At which pressure does the density of InCuAgSn (Pm) come to 8.772 g/cm³, within a tolerance of 0.030 g/cm³? Calculations with PBEsol, carried out in VASP 6.6.1, are used to answer this. Runs were possible at 0, 1.5, 3, 4.5 and 6 GPa only, and the discussion below is confined to these settings.

As a starting point, the calculation at 0 GPa gives 8.603 g/cm³. At 1.5 GPa, the calculation gives 8.777 g/cm³. This setting was selected because the preceding value was too low and because pressure raises the density. This is sufficiently close to the target value of 8.772 g/cm³, and the search ends here.